The question here is at which pressure the volume per atom of CdO (rock salt) reaches 13.81 Å³, within 0.05 Å³. I answer it with calculations using PBE in the unnamed code. The calculations can be set up at -2, -1, 0, 0.3, 0.7, 1.5, 3, 5, 7.5 and 10 GPa, and at no other settings.

At 0 GPa the result is 13.55 Å³. The value so far is too low. Since pressure lowers the volume per atom, the next run moves to -2 GPa, which gives 13.78 Å³. The result is within the tolerance, so no further runs are needed. The search took two runs in total.